Using MACE-MPA-0 in MACE, I went through 14 crystals of space group P3m1 one at a time to find one with an estimated Vickers hardness of 10.24 GPa, allowing 0.20 GPa.

I started from the volume per atom values that earlier calculations had produced for the candidates:

```
candidate    volume per atom (Å³)
AlIn2SbAs2                  29.35
In6AsP2N3                   21.24
In3SbAsP                    30.64
Al2In4PN5                   15.72
Al8Sb3As3P2                 24.85
GaAlAs2                     23.62
Si3GeSn2                    25.61
AlIn3P3N                    22.03
AlGa2Sb3                    29.78
AlGa2As2N                   18.78
In6As5N                     27.23
AlGa2SbP2                   23.66
Ge2SnC3                     13.98
Al2Ga6As7N                  22.09
```

For crystals of space group P3m1, a larger volume per atom had mostly gone with a lower estimated Vickers hardness in earlier results. I chose candidates with that in mind.

1. I started with In3SbAsP, which gave 2.85 GPa.
2. Too low, so I moved to a smaller volume per atom and tried Ge2SnC3, whose volume per atom is 13.98 Å³. The result was 10.32 GPa.

With this crystal inside the tolerance, the search was complete after two runs.